Task: find the strain along [0001] under uniaxial stress at which the density of NaTi2BiO6 (R3) reaches 6.01 g/cm³, within 0.01 g/cm³. Each run calculates the density with PBEsol in GPAW. Each run must use one of the following settings: -0.8, 0, +0.8 and +1.6 %.

The search starts at 0 % with a result of 6.04 g/cm³. It is known that stretching a crystal usually lowers its density. As the value so far is too high, +1.6 % is chosen next and yields 5.97 g/cm³.

A straight line through the last two runs reaches the target at about +0.69 %. The nearest available setting, +0.8 %, gives 6.01 g/cm³. This meets the target 6.01 g/cm³ within the tolerance. The search ends here, after three runs.